### Matching a prescribed maximum zone-centre phonon frequency without LO shift within a set of crystals that contain oxygen

Which of 8 crystals that contain oxygen has a maximum zone-centre phonon frequency without LO shift of 791.64 cm⁻¹, within 20.00 cm⁻¹? I calculate the maximum zone-centre phonon frequency without LO shift candidate by candidate with PBE in GPAW 26.7.0. From earlier calculations I already have the mean nearest-neighbour distance for every candidate:

```json
[
  {"candidate": "SiSn3O8 (R-3)", "mean nearest-neighbour distance (Å)": 1.924},
  {"candidate": "SnO2 (Pbcn)", "mean nearest-neighbour distance (Å)": 2.059},
  {"candidate": "NaAgO (half-Heusler)", "mean nearest-neighbour distance (Å)": 2.468},
  {"candidate": "TiPbTeO2 (P4/mmm)", "mean nearest-neighbour distance (Å)": 2.375},
  {"candidate": "CsO (Immm)", "mean nearest-neighbour distance (Å)": 2.243},
  {"candidate": "SnC3O8 (C2/m)", "mean nearest-neighbour distance (Å)": 1.564},
  {"candidate": "Sr2InAgO4 (P4/mmm)", "mean nearest-neighbour distance (Å)": 2.212},
  {"candidate": "HfSiGe2O8 (P2)", "mean nearest-neighbour distance (Å)": 1.848}
]
```

Guide for the search: among crystals that contain oxygen, earlier results show that a larger mean nearest-neighbour distance mostly comes with a lower maximum zone-centre phonon frequency without LO shift. I start with SnC3O8. Its maximum zone-centre phonon frequency without LO shift comes out as 1029.78 cm⁻¹. The last value is too high. I continue with SiSn3O8, whose mean nearest-neighbour distance of 1.924 Å is larger, and get 690.17 cm⁻¹. From a straight line through the previous two points, I expect the target at a mean nearest-neighbour distance of roughly 1.816 Å. I calculate HfSiGe2O8 (1.848 Å), the nearest one left, and obtain 805.89 cm⁻¹. The result is close enough to 791.64 cm⁻¹, so this crystal is my answer.